The density is calculated with r2SCAN in VASP for one candidate at a time, until one of 11 crystals that contain lithium gives 6.63 g/cm³ within 0.40 g/cm³. The candidates are listed with their known mean atomic mass.

| candidate | mean atomic mass (u) |
|---|---|
| NaLi4Hg (F-43m) | 41.89 |
| LiF (CsCl type) | 12.97 |
| LiH3O2 (P6/mmm) | 6.99 |
| Li2Rh (I4/mmm) | 38.93 |
| LiW (CsCl type) | 95.39 |
| LiOs (rock salt) | 98.58 |
| Li3BrO (Pm-3m) | 23.34 |
| LiMg (P4/mmm) | 15.62 |
| LiOsF (P-6m2) | 72.06 |
| Li3Os (Cu3Au type) | 52.76 |
| LiTlSe2 (P-4m2) | 92.32 |

In choosing among the candidates, use is made of the observation that, for crystals that contain lithium, a higher mean atomic mass mostly goes with a higher density.

A density of 1.31 g/cm³ is obtained for LiMg, the first candidate. This is too low, so a crystal with a higher mean atomic mass is taken next: Li3Os, with 52.76 u. It gives 6.83 g/cm³. This matches 6.63 g/cm³ within the tolerance, so the search is concluded with this crystal.